For ZrHfO4 (P4/mmm), I searched for the pressure that gives a minimum direct gap of 5.24 eV, within 0.01 eV. The runs used HSE06@PBE in GPAW 26.7.0. The crystal structures had been relaxed beforehand with PBE, a different method from the one used here. I can only run it at 0, 2, 4 and 8 GPa.

At 8 GPa, the first result is 5.31 eV. Since the first run already used a setting at the end of the range, there was nowhere to go but back. Its value had been too high. I moved to 4 GPa. That run gives 5.27 eV.

The last step helped, but not enough. 2 GPa, further along, gives 5.24 eV. That is within the tolerance, so the search stops here.